Share of Te replaced by S needed for a chosen lattice parameter c in In3Sb3Te8Se (Cm)

Question: at which share of Te replaced by S does the lattice parameter c of In3Sb3Te8Se (Cm) come to 10.87 Å, within 0.01 Å? I answer it with MACE-MPA-0+D3(BJ) calculations in MACE 0.3.16. I have no settings other than 0, 37.5, 50, 75 and 100 % to work with.

I start at 75 %. It gives 10.41 Å. The value is too low, and one run gives no direction. Second run at 50 %: 10.84 Å. Right direction, but not far enough. I go on to 37.5 %. It gives 10.87 Å. This is close enough to 10.87 Å. The search ends after three runs.